The lattice parameter b of Na2Bi2SO3 (Imm2) depends on the pressure. Target: 4.827 Å, tolerance 0.001 Å. Each run is a MACE-MPA-0 calculation in MACE. Results can be obtained only for 0, 1, 2 and 4 GPa.

First run, at 0 GPa: 4.831 Å. It is known that pressure usually shortens the lattice parameters. The value is too high, so 2 GPa is the next setting. It gives 4.818 Å. The last two points, joined by a straight line, hit the target near 0.6 GPa. Next run: 1 GPa. Result: 4.825 Å. No available setting hits the target. 4.827 Å lies between the results of the adjacent settings 0 GPa and 1 GPa, and both are outside the tolerance. The nearer one is 1 GPa, at 4.825 Å. A linear estimate places the target at about 0.7 GPa.

Run log, in chronological order:

| pressure (GPa) | b (Å) |
|---|---|
| 0 | 4.831 |
| 2 | 4.818 |
| 1 | 4.825 |